### The band gap of crystals that contain nitrogen and the choice of a suitable crystal

Using CAM-B3LYP in VASP 6.6.1, the band gap is calculated for one candidate after another, in order to find which of 9 crystals that contain nitrogen reaches 6.31 eV within 0.10 eV. Before these calculations, the structures were relaxed with HSE06. The following table gives the mean atomic mass of all candidates, as known beforehand.

\begin{tabular}{lrr}
\hline
candidate & structure & mean atomic mass (u) \\
\hline
Si5SnN8 & Pm & 26.5 \\
Na4P3C4N & Pmm2 & 20.6 \\
B2AsN & P-4m2 & 27.6 \\
Na4P3C4N & Amm2 & 20.6 \\
Na4P3C4N & Fmm2 & 20.6 \\
Sn3N4 & P6\_3/m & 58.9 \\
SiSn5N8 & Pm & 52.4 \\
Si3Sn3N8 & Pm & 39.5 \\
Si3N4 & P6\_3/m & 20.0 \\
\hline
\end{tabular}

The choice is guided by earlier results for crystals that contain nitrogen: where the mean atomic mass is higher, the band gap mostly takes a smaller value.

The search begins with Si3Sn3N8. Its band gap is calculated to be 6.18 eV. As the value falls short of the target, the next candidate should have a lower mean atomic mass. This is B2AsN, at 27.6 u, which gives 3.87 eV. Against the rule of thumb, the result for B2AsN lies further from the target. Evidently the mean atomic mass does not account for everything, and the search goes on. Since the value is too low, a candidate with a lower mean atomic mass is chosen, namely Na4P3C4N (Pmm2) (20.6 u). The calculation gives 6.31 eV. The search is thus complete: this crystal meets the requirement within the tolerance.